Using PBEsol in VASP, we look for the pressure that brings the volume per atom of VHgPb3P4 (P-43m) to 26.735 Å³, within 0.100 Å³. What we have to work with is a fixed set of settings, namely 0, 2, 4, 6 and 8 GPa.

Beginning at 2 GPa, the result is 25.786 Å³.

What we have so far is too low. Physics helps here: pressure lowers the volume per atom. Following that, the next setting is 0 GPa, and it gives 26.683 Å³. That is within the tolerance of the target, so the search stops here.